## Search among crystals of four elements for a specified maximum zone-centre phonon frequency without LO shift

Using MACE 0.3.16 with MACE-MPA-0, 13 crystals of four elements are screened one at a time for a maximum zone-centre phonon frequency without LO shift of 210.64 cm⁻¹, within 20.00 cm⁻¹. The table below lists the bulk modulus of each candidate, taken from earlier calculations.

| candidate | bulk modulus (GPa) |
|---|---|
| Ge4TeSeS2 (C2/m) | 59 |
| CaCoNiAs2 (I-4m2) | 73 |
| La3Al2Ga2Cl (Cm) | 56 |
| Ba2ZrSnSe6 (P4/mmm) | 40 |
| CrCoTeSe (P3m1) | 75 |
| InCoAgSe3 (Cm) | 42 |
| SrHfNi4Si4 (C2/m) | 121 |
| Zr2HfNiSi4 (Pm) | 129 |
| Al2FeCoAs2 (R-3m) | 82 |
| Sc4GaIn3N8 (Pm) | 174 |
| Ta2NbCN2 (Pm) | 271 |
| Ba2SrSn3O9 (P-3m1) | 135 |
| La2MgZrO6 (P2_1/c) | 135 |

As earlier results for crystals of four elements show, a higher bulk modulus usually means a higher maximum zone-centre phonon frequency without LO shift. Candidates are chosen with this in mind.

The first candidate is La3Al2Ga2Cl, and its maximum zone-centre phonon frequency without LO shift comes out as 288.33 cm⁻¹. With the result too high, the search moves to Ba2ZrSnSe6, whose bulk modulus is 40 GPa, a lower value. It yields 183.30 cm⁻¹. A straight line through the last two results puts the target at a bulk modulus of about 44 GPa. Of the remaining candidates, InCoAgSe3 comes nearest (42 GPa), and it gives 215.28 cm⁻¹. The crystal meets the requirement, so no further candidates are checked. Total: three runs.